PBE calculations in GPAW, one candidate at a time, are used to find which of 12 crystals that contain oxygen reaches an effective hole mass of 0.86 mₑ within 0.06 mₑ.

Earlier calculations give the minimum direct gap of each candidate:

\begin{tabular}{lr}
\hline
candidate & minimum direct gap (eV) \\
\hline
TiGe3O8 (Cmmm) & 0.306 \\
Ta2Zn2O7 (Fd-3m) & 1.926 \\
HfTiSi2O8 (I-4m2) & 2.622 \\
Y2TaNbO8 (P2) & 3.790 \\
NbGeAsO6 (P312) & 0.898 \\
MgSnO3 (R32) & 2.310 \\
Na3BrO (Pm-3m) & 1.887 \\
Hf3SnO8 (P4/mmm) & 1.734 \\
KAg3O2 (P-3m1) & 1.397 \\
CaZn3O4 (Amm2) & 1.245 \\
Na6IBrO2 (P4/mmm) & 1.929 \\
NaNbBi2O6 (P4mm) & 1.827 \\
\hline
\end{tabular}

Among crystals that contain oxygen, a larger minimum direct gap has mostly gone with a larger effective hole mass in earlier results, and this guides the search.

The calculation begins with CaZn3O4 and yields 0.73 mₑ. The result falls short of the target. Next is Hf3SnO8, with a larger minimum direct gap of 1.734 eV, which yields 0.87 mₑ. This is the crystal sought, found after two runs.